For CdPbTeSe (R3m), which share of Se replaced by S gives a band gap of 0.243 eV, within 0.010 eV? Each run is a PBE calculation in VASP. Only the following settings are available: 0, 33.3, 66.7 and 100 %.

First run: 0 %, giving 0.152 eV. A value that is too low at an end setting leaves one direction open. The search takes that direction. 66.7 % gives 0.265 eV. The results at 0 % and 66.7 % bracket the target. So 33.3 % is next. Result: 0.206 eV. The target of 0.243 eV sits between two neighbouring settings, 33.3 % and 66.7 %. Neither result is within the tolerance. The best available choice is 66.7 %, which gives 0.265 eV. A linear estimate places the target at about 54 %.